The aim is to find the biaxial strain in the (001) plane at which the volume per atom of Ca4Sb2O (I4/mmm) reaches 24.40 Å³, within 0.05 Å³. This is determined by calculations with PBE+D4 in CP2K 2026.2. The set of admissible settings is restricted to -3, -2, -1 and 0 %.

An initial calculation at 0 % yields 25.46 Å³. The present value is too high. As stretching a crystal usually gives it more volume, the appropriate next setting is -2 %. The calculation at this setting gives 24.74 Å³. A linear estimate based on the last two results places the target near -2.9 %. The run is made at the closest available setting, -3 %, and yields 24.38 Å³. The deviation from 24.40 Å³ is within the tolerance. The search is therefore complete after three runs.